We looked for a crystal among 14 indium-doped crystals whose change in volume per atom is 2.38 %, within 0.09 %, calculating one candidate at a time using PBE in VASP.

The distance to the site's neighbours of each candidate is known from earlier calculations and listed below.

| candidate | crystal structure | defect | mean distance to neighbours (Å) |
|---|---|---|---|
| Al2GaP3 | Cm | In-doped, cell of 24 atoms | 2.5294 |
| HfTaAlC | P-3m1 | In-doped, cell of 32 atoms | 3.0932 |
| SnSiO4 | P2 | In-doped, cell of 36 atoms | 2.0378 |
| SiGe3 | P3m1 | In-doped, cell of 36 atoms | 2.6126 |
| Mg2TiGeO6 | R3 | In-doped, cell of 40 atoms | 2.1665 |
| GaAlP2 | Pmc2_1 | In-doped, cell of 32 atoms | 2.5356 |
| GaFeO3 | R32 | In-doped, cell of 40 atoms | 2.1746 |
| Mg3Zn2CdO6 | P3m1 | In-doped, cell of 36 atoms | 2.1325 |
| Mg2Al3GaO8 | C2/m | In-doped, cell of 28 atoms | 2.1735 |
| ScTiN2 | Pmmn | In-doped, cell of 32 atoms | 2.2595 |
| ZrHfSi2O8 | I-4m2 | In-doped, cell of 48 atoms | 1.9910 |
| Mg8SiGe3 | Pm-3m | In-doped, cell of 24 atoms | 2.8201 |
| LiHgP | R3m | In-doped, +3% biaxial strain in the (111) plane, cell of 24 atoms | 2.6672 |
| CdSe | zinc blende | In-doped, cell of 32 atoms | 2.7464 |

Among indium-doped crystals, a larger distance to the site's neighbours has mostly gone with a smaller change in volume per atom in earlier results, and the search uses this. First in line is In-doped SiGe3. Its change in volume per atom is 1.56 %. The value falls short, which points to a crystal with a smaller distance to the site's neighbours. Next is In-doped ScTiN2 (2.2595 Å), giving 2.30 %. That settles it. This crystal is the one looked for, after two runs in total.